The aim of this part was to find the pressure at which the volume per atom of KLaZr2Se6 (P4/mmm) reached 27.831 Å³, within 0.100 Å³. To answer this, calculations were run with r2SCAN in the unnamed code. Runs were possible only at the settings 0, 1.5, 3, 4.5 and 6 GPa, so the calculations were limited to these values.

The first run, at 6 GPa, gave 26.265 Å³. At this point the value was too low. From physics, pressure lowers the volume per atom. Following this, 3 GPa was run next and gave 27.227 Å³.

A linear estimate from the last two runs put the target at about 1.1 GPa. The closest setting available was 1.5 GPa, and the run there gave 27.783 Å³. The result was within the tolerance, and the search ended here after three runs.